**The Young's modulus of crystals of three elements and the search for a match**

The task is to find which of 13 crystals of three elements has a Young's modulus of 157.26 GPa, give or take 8.00 GPa. Each candidate is calculated in turn with vdW-DF3-opt2, using Quantum ESPRESSO 7.5.

Previous calculations have established the volume per atom of every candidate. These values are collected in the following table.

```
candidate,structure,volume per atom (Å³)
GaAgSe2,P-4m2,25.0
GaInS3,P6_3/mmc,21.4
Zn3CdO4,Pm-3m,10.9
Ca3SnSe4,Pm-3m,25.9
La3MgO,Pm-3m,26.3
TiPtGe,half-Heusler,17.5
Zn2BeS3,Imm2,17.6
HgCdSe2,P-4m2,29.5
PtIrSi,half-Heusler,15.1
GaAgTe2,P-4m2,30.9
ZnCuO2,P4/mmm,9.6
Zr2CN,P4/mmm,12.4
Y3MgO,Pm-3m,22.1
```

In earlier results for crystals of three elements, the volume per atom and the Young's modulus have mostly moved in opposite directions, so that a larger volume per atom meant a lower Young's modulus. The search follows this trend.

The first candidate is Ca3SnSe4, whose Young's modulus comes out at 80.53 GPa. Too low, so we move to a smaller volume per atom. The choice is GaInS3, whose volume per atom is 21.4 Å³, and its result is 68.50 GPa. Contrary to what the volume per atom suggested, GaInS3 takes the result further from the target. The rule of thumb has its limits, and we carry on. To bring the value up toward the target, we take PtIrSi, with a smaller volume per atom of 15.1 Å³. Its result is 239.93 GPa. Joining the last two results with a straight line points to a volume per atom near 18.1 Å³. The closest remaining candidate is Zn2BeS3, at 17.6 Å³, which yields 107.64 GPa. A linear estimate from the two latest results suggests a volume per atom of roughly 16.7 Å³. Among those not yet tried, TiPtGe is nearest, with 17.5 Å³. Its result is 159.62 GPa. The target of 157.26 GPa has now been reached closely enough, and this crystal ends the search after five runs.